### Finding the pressure that gives AgSbSe2 (P3m1) the wanted lattice parameter c

This entry tracks the search for the pressure that brings the lattice parameter c of AgSbSe2 (P3m1) to 5.60 Å, within 0.02 Å, using LDA calculations in SIESTA 5.4.2. Keep in mind that results exist only at 0, 2, 4 and 6 GPa.

We start at 0 GPa, which gives 5.99 Å. So far the result is too high. We know that pressure usually shortens the lattice parameters, so the search moves to 4 GPa. That run gives 5.72 Å. Drawing a straight line through the last two results puts the target near 5.8 GPa. The nearest setting we can use is 6 GPa, with a result of 5.61 Å. That counts as a match for the target, and the search ends here after three runs.